We searched 13 crystals that contain tin for a maximum zone-centre phonon frequency without LO shift of 273.5 cm⁻¹ within 20.0 cm⁻¹, calculating one candidate at a time with PET-OMat-S in UPET 0.3.1.

The table lists the mean nearest-neighbour distance of each candidate, taken from earlier calculations.

```
candidate                  mean nearest-neighbour distance (Å)
SnPb4Se5 (I4/mmm)                                        3.070
Si5Ge3Sn3C5 (R3m)                                        2.092
MgSnO3 (cubic perovskite)                                2.180
YMgAuSn (F-43m)                                          3.099
Cr3SnO8 (Pmmm)                                           1.951
SiSn (Cm)                                                2.534
Pt2MoSnS8 (C2/m)                                         2.429
Mg2Sn3SeS4 (Imm2)                                        2.726
Ge3Sn2S5 (C2/m)                                          2.667
Hf6GaSn (P-6m2)                                          3.071
AgPd2Sn (P-6m2)                                          2.720
SnPbTeS (Pmmn)                                           2.992
Si6Ge5Sn5 (Cm)                                           2.504
```

Among crystals that contain tin, a larger mean nearest-neighbour distance has mostly gone with a lower maximum zone-centre phonon frequency without LO shift in earlier results. The choice follows this.

Starting with YMgAuSn, the maximum zone-centre phonon frequency without LO shift comes out as 179.6 cm⁻¹. Since the value is too low, we pick SnPbTeS with its smaller mean nearest-neighbour distance (2.992 Å) and obtain 162.6 cm⁻¹. SnPbTeS took the value further from the target despite its mean nearest-neighbour distance, so the rule of thumb has limits here. We continue. Since the value is too low, we pick Mg2Sn3SeS4 with its smaller mean nearest-neighbour distance (2.726 Å) and obtain 280.6 cm⁻¹. That is within tolerance. This crystal is the one looked for, and the search ends.